**Search over shear strain between [11-20] and [1-100] for a target mean nearest-neighbour distance of NbSiC2 (R3m)**

The aim is a mean nearest-neighbour distance of 1.953 Å for NbSiC2 (R3m), within 0.001 Å, and the shear strain between [11-20] and [1-100] needed for it is determined by calculation (SevenNet-l3i5, SevenNet 0.13.0). The choice of setting is confined to 0, +1.8, +3.6 and +5.4 %, as runs cannot be performed anywhere else.

A first run was made at 0 %, giving 1.969 Å.

The first run used an extreme setting and gave too high a value. The search can therefore proceed in one direction only, and +3.6 % is selected next. The result is 1.958 Å.

A straight line through the last two runs reaches the target at about +5.2 %. The nearest available setting, +5.4 %, was run next and gave 1.953 Å.

The tolerance is met, so the search is ended here.

The table below lists every run described above, in chronological order.

\begin{tabular}{lr}
\hline
strain (\%) & mean nearest-neighbour distance (Å) \\
\hline
0 & 1.969 \\
3.6 & 1.958 \\
5.4 & 1.953 \\
\hline
\end{tabular}